The aim was to find which of 12 crystals that contain aluminium had a formation energy of -0.389 eV/atom, within 0.060 eV/atom. The formation energy was calculated with PBEsol in VASP for one candidate at a time. Earlier calculations had already provided the volume per atom for each candidate, as shown below.

```
candidate	structure	volume per atom (Å³)
Al2CoCu2	Imm2	12.31
AlGa3Sb2P2	P3m1	24.22
AlCoCu2	P4mm	11.50
AlCu	Cmmm	13.42
AlNiRu2	Heusler	12.59
Al5BP3N3	Cm	13.82
Al3As2N	P3m1	18.34
Zr6AlSn	Pm-3	21.11
AlGaCu2O4	Imm2	10.44
Al2Ga2InN5	Cm	11.71
Li3AlGa2O6	P-31m	8.80
Al6InN7	R-3m	8.88
```

Among crystals that contain aluminium, a larger volume per atom had been found mostly to go with a higher formation energy in earlier results. The search made use of this trend.

1. Starting with Al6InN7, the calculation gave -1.116 eV/atom.
2. As the value fell short of the target, the next candidate was Al5BP3N3, whose volume per atom was larger at 13.82 Å³. The result was -0.529 eV/atom.
3. The value lay below the target, so the search moved to a larger volume per atom. For Al3As2N, with 18.34 Å³, the calculation gave -0.408 eV/atom.

With this result the search was complete, as the crystal met the target.